I wanted to find the strain along [111] under uniaxial stress at which the mean nearest-neighbour distance of SrCa3F8 (Pm-3m) reaches 2.4171 Å, within 0.0008 Å, using MACE-MPA-0 calculations in MACE. My runs are restricted to a fixed set of settings, namely 0, +1, +2 and +3 %.

I began with a run at 0 %, which gave 2.4227 Å. Because the first result was too high at the extreme setting, only one side of the range is left to search. I took +1 % next and obtained 2.4190 Å. The value moved the right way, but not enough. The next run, at +2 %, gave 2.4148 Å. This search stops without a setting that meets the tolerance. The target of 2.4171 Å falls between the results of the adjacent settings +1 % and +2 %, and neither is close enough. The best available is +1 %, which gave 2.4190 Å. A linear estimate between them places the target at about +1.5 %.